This record follows a search for the strain along [100] under uniaxial stress that brings the transverse strain of In4Cu (I4/mmm) to -1.0 %, within 0.1 %. All runs used PBE in the unnamed plane-wave code. Calculations are available only at the following settings: -3, -1.5, +1.5 and +3 %.

The search begins with a run at -1.5 %. The result is 0.7 %. At this point the result is too high. It is known that a crystal that is stretched in one direction usually shrinks across it. The search therefore continues with +1.5 %, and the value becomes -0.6 %. From a linear estimate based on the last two runs, the target should lie at about +2.4 %. Running at +3 %, the closest available setting, gives -1.0 %. This meets the target within the tolerance. In total the search took three runs.